Out of 12 crystals that contain tellurium, which one has a band gap of 1.6 eV, within 0.1 eV? We calculate band gap one candidate at a time with HSE06 in VASP 6.6.1. Before any of this, the crystal structures were relaxed using r2SCAN.

The table below gives the mean atomic mass for all candidates, known in advance.

```
candidate	mean atomic mass (u)
Cs2TiAg2Te4 (P4_2/mcm)	116
SrCa2Te3 (P-3m1)	92
SrPtTeO6 (P312)	56
LaYCu2Te2O2 (P4mm)	80
Na6SbPTe8 (Amm2)	82
Ca3Te2Se (P-6m2)	76
Cd5HgTe6 (P31m)	127
GeTe (R3m)	100
SnTe (P6_3/mmc)	123
HfPdTe2S2 (P2/m)	101
SnPb2Te2Se (Cm)	145
Mg4Te3Se (P-4m2)	70
```

Earlier results for crystals that contain tellurium show that those with a higher mean atomic mass mostly have a smaller band gap. We can use that to guide the choice. We begin with SrCa2Te3 and get a band gap of 2.4 eV. Since the result is above the target, we pick Cs2TiAg2Te4 with its higher mean atomic mass of 116 u. That gives 1.6 eV. So this is the crystal we were looking for.